## Locating a prescribed formation energy within crystals that contain scandium

The aim is to find, among 11 crystals that contain scandium, one with a formation energy of -2.440 eV/atom, within 0.100 eV/atom. Candidates are calculated one after the other with PBE in the unnamed plane-wave code.

Each candidate has a mean nearest-neighbour distance from earlier calculations. These are listed below.

| candidate | structure | mean nearest-neighbour distance (Å) |
|---|---|---|
| MgScTlAg | F-43m | 3.016 |
| ScInO3 | P-3m1 | 2.142 |
| Sc4AlInN6 | C2 | 2.182 |
| ScZnGaO4 | Imma | 2.027 |
| Sc2TiAlO6 | P4/mmm | 1.979 |
| ScTaMnCo | P4mm | 2.639 |
| Lu3Sc5S | P-62m | 2.955 |
| LuScO3 | R-3c | 2.021 |
| YSc2Al3N6 | Cm | 2.027 |
| NaScInHg | P4/nmm | 3.083 |
| Y3ScRh4 | Im-3m | 2.932 |

Among crystals that contain scandium, a larger mean nearest-neighbour distance has mostly gone with a higher formation energy in earlier results. The search uses this as a guide. The search starts with Sc2TiAlO6, which gives -2.755 eV/atom. This is too low, so the next candidate has a larger mean nearest-neighbour distance: ScInO3, with 2.142 Å. It gives -2.394 eV/atom. The search ends with this crystal.